Suppose we need the minimum direct gap of ZrGeO3 (I4/m) to be 1.877 eV, within 0.010 eV. We find the pressure that achieves this by calculating with rev-vdW-DF2 in VASP 6.6.1 at one setting after another. Runs were not possible at arbitrary settings. We could use 0, 0.5, 1 and 1.5 GPa and no others.

The first run, at 0 GPa, gives 1.955 eV. We started at the edge of the range of settings. That result was too high, which left only the settings on one side as candidates. Of these, 0.5 GPa came next, with a result of 1.883 eV. This result meets the target within the tolerance, so we stopped the search at this point.